The question is which strain along [001] under uniaxial stress brings the mean nearest-neighbour distance of MgCu2 (cubic Laves) to 2.5804 Å, within 0.0020 Å. Calculations with PET-OMAD-S in UPET answer it. The set of possible settings is limited to 0, +1.5, +3 and +4.5 %.

Starting at 0 % yields 2.5927 Å. The first setting lay at the edge of the range. The resulting value was too high. The search could only continue in one direction. It continued with +1.5 %. The value there is 2.5814 Å. At +1.5 %, the result is 2.5814 Å. This meets the target of 2.5804 Å. The search took two runs.